Searching elemental crystals for a target elastic constant C13

The aim is to find, among 8 elemental crystals, one with an elastic constant C13 of 102.04 GPa to within 4.00 GPa. Each candidate was calculated in turn with PET-MAD-S 1.6 in UPET. The table gives the volume per atom of each candidate, taken from earlier calculations.

```
candidate	volume per atom (Å³)
Pd (P6_3/mmc)	14.9
Te (P3_221)	36.5
S (P3_121)	27.6
In (I4/mmm)	26.0
Na (hcp)	37.8
Lu (hcp)	28.1
Ta (P6/mmm)	18.2
Al (I4/mmm)	15.9
```

Among earlier results for elemental crystals, those with a larger volume per atom mostly have a lower elastic constant C13, which guides the choice here.

For Te, the first candidate, the elastic constant C13 is 17.69 GPa. The result is below the target, so we moved to Ta, whose volume per atom is smaller at 18.2 Å³. It gives 103.50 GPa. So this is the one, and the search is complete after two runs.